This part of the work searches over biaxial strain in the (0001) plane for ScAlO3 (R3) until its volume per atom matches 9.874 Å³ to within 0.009 Å³, using PBEsol calculations in Quantum ESPRESSO. The available settings are -1.5, -1, -0.5 and 0 %, and nothing in between can be run.

First up is the run at 0 %, which gives 9.997 Å³.

Our current value is too high, and stretching a crystal usually gives it more volume. That tells us which side to search, so the next setting was -1 %, giving 9.876 Å³.

That result falls inside the tolerance, which completes the search.